### Finding the share of Zn replaced by Au that gives ZnS (wurtzite) its target lattice parameter c

We want the share of Zn replaced by Au at which the lattice parameter c of ZnS (wurtzite) comes to 6.344 Å, give or take 0.007 Å, and we are finding it with PBEsol in VASP. For now, the set of settings we can run is limited to 0, 5.56, 12.5 and 25 %.

The first run, at 0 %, gives 6.211 Å. A value that is too low from the very end of the range narrows things down to one side. Our next run therefore used 5.56 %, and it returned 6.254 Å. A straight line through the last two runs reaches the target at about 17.2 %. The nearest setting we can use is 12.5 %, which gives 6.297 Å. A linear estimate from the last two runs points to about 20.1 %. The nearest available setting is 25 %, and it gives 6.348 Å. With that inside the tolerance, we can stop. The search used four runs altogether.